The target is a mean nearest-neighbour distance of 1.8621 Å for CaB6 (Pm-3m), within 0.0010 Å, and the setting to find is the strain along [001] under uniaxial stress. The runs used r2SCAN in GPAW. The available settings for runs are -2.25, -1.5, -0.75 and 0 %, and no others.

Starting at 0 % gives 1.8683 Å.

The value so far is too high. Since stretching a crystal usually moves its atoms apart, the next run was −0.75 %, which gave 1.8619 Å.

That is close enough to 1.8621 Å, so no further runs are needed.